You wanted to know at which biaxial strain in the (100) plane PdPt3Si3Ge (Pm) has a mean nearest-neighbour distance of 2.4616 Å, to within 0.0010 Å. I ran PET-OMat-S in UPET at several settings to find out. Only 0, +1.5, +3 and +4.5 % are available as settings for these runs.

At 0 %, the first result was 2.4523 Å.

With the current value too low, and given that stretching a crystal usually moves its atoms apart, the sensible next step was +3 %. It produced 2.4615 Å. That was close enough, so the search ended after two runs.